Finding the biaxial strain in the (0001) plane that gives NiSb (NiAs type) a target strain normal to the plane

For NiSb (NiAs type), the goal is a strain normal to the plane of -0.97 % within 0.20 %, and PBEsol calculations in VASP are used to find the biaxial strain in the (0001) plane that achieves it. Only the settings -2, -1, +1 and +2 % were available for the calculations, and any answer must be drawn from them.

We begin at +2 %, which yields -1.76 %. The value so far was too low. Because a crystal that is stretched in a plane usually gets thinner across it, the next run used +1 %, which gave -0.90 %.

This meets the target of -0.97 % within the tolerance, and the search stops. An interpolation between the runs places an exact value of -0.97 % at roughly +1.08 %.